**Screening crystals of two elements by volume per atom**

Among 10 crystals of two elements, we look for one with a volume per atom of 28.0 Å³, to within 0.6 Å³. Each candidate is calculated in turn with PBE, using VASP 6.6.1.

The following table shows the mean atomic mass, which is known for every candidate.

```
candidate           mean atomic mass (u)
CuI3 (Cu3Au type)                  111.1
CoSi (zinc blende)                  43.5
HfPb2 (I4/mmm)                     197.6
Mg5Se (P-3m1)                       33.4
MoTe2 (C2/m)                       117.0
SnC2 (rutile)                       47.6
PtS2 (Pbam)                         86.4
InP (P4_2/mnm)                      72.9
TiB (NiAs type)                     29.3
SnH2 (P6/mmm)                       40.2
```

For crystals of two elements, earlier results suggest that where the mean atomic mass is higher, the volume per atom is mostly larger as well. That points us toward the next candidate.

First we calculate CoSi and obtain 16.5 Å³.

The result falls short of the target. Next comes MoTe2, with a higher mean atomic mass of 117.0 u, and it gives 27.8 Å³.

With this crystal the target of 28.0 Å³ is met, and the search ends after two runs.